# The lattice parameter b of Ge3C (Cm) as a function of share of Ge replaced by Al

Calculations with PBE in the unnamed plane-wave code serve to establish the share of Ge replaced by Al at which Ge3C (Cm) attains a lattice parameter b of 3.60 Å, within 0.01 Å. The available runs are restricted to the settings 0, 3.7, 5.56 and 11.11 %.

A first calculation at 5.56 % gives 3.54 Å.

The value is too low, but one run alone does not indicate the direction of change, so a second run follows at 3.7 %, giving 3.59 Å. The value is within the tolerance of the target, so the search stops here, after two runs in total.